Calculations with PET-OMAD-S in UPET were used to determine the pressure for which MoSi2 (I4/mmm) reaches a lattice parameter c of 7.7788 Å, within 0.0030 Å. The available runs are restricted to 0, 1.5, 3, 4.5 and 6 GPa, and intermediate settings were not computed.

The search began at 3 GPa, where the value is 7.7947 Å.

It is known that pressure usually shortens the lattice parameters. As the value so far is too high, the search turned to 4.5 GPa, where the result was 7.7795 Å. The result falls within the tolerance, so no further runs are needed. In total the search took two runs.